The task is to find which of 11 chlorine-doped crystals comes to a change in volume per atom of 0.872 %, allowing 0.200 %. The candidates are calculated with MACE-MPA-0 in MACE, one at a time. Earlier calculations give the distance to the site's neighbours for every candidate, as shown in the following table.

| candidate | crystal structure | defect | mean distance to neighbours (Å) |
|---|---|---|---|
| ZnCd5Se3S3 | P3m1 | Cl-doped, cell of 36 atoms | 2.850 |
| HfTi3O8 | C222 | Cl-doped, cell of 36 atoms | 2.465 |
| PbO2 | Pa-3 | Cl-doped, cell of 24 atoms | 2.628 |
| TaNbC2 | P-6m2 | Cl-doped, cell of 32 atoms | 2.452 |
| NbAsP | C2/m | Cl-doped, cell of 36 atoms | 2.473 |
| Cd4Te3Se | Pmm2 | Cl-doped, cell of 32 atoms | 2.953 |
| CdCuAgSiS4 | I-4 | Cl-doped, cell of 32 atoms | 2.897 |
| La4Se3S | Pm-3m | Cl-doped, cell of 32 atoms | 3.196 |
| MnSe | Immm | Cl-doped, +2% biaxial strain in the (11-20) plane, cell of 36 atoms | 2.819 |
| Fe3PO7 | R3m | Cl-doped, cell of 33 atoms | 2.041 |
| NbAlO4 | Pbcn | Cl-doped, cell of 48 atoms | 2.403 |

Among chlorine-doped crystals, the change in volume per atom has mostly been found to decrease as the distance to the site's neighbours becomes larger in earlier results, so this helped decide which candidate to try next. The first candidate is Cl-doped CdCuAgSiS4, and its change in volume per atom comes out as 1.709 %. The value is too high. The next choice is therefore Cl-doped Cd4Te3Se, which has a larger distance to the site's neighbours of 2.953 Å, and its result is 0.939 %. This is within the tolerance of the target, so this crystal is the one that was looked for.